This entry determines, by PBEsol calculations in VASP, the biaxial strain in the (001) plane at which SnTe (rock salt) attains a strain normal to the plane of 0.031 % within 0.004 %. Only the settings -3, -1.5, +1.5 and +3 % are open to calculation.

At -1.5 % the result is 0.010 %. So far the result is too low. It is known that a crystal that is stretched in a plane usually gets thinner across it. This points me to -3 %, and that run gives 0.032 %. The result falls inside the tolerance, and I stop the search at this point. Exactly 0.031 % would, by interpolation between the runs, lie at about -2.93 %.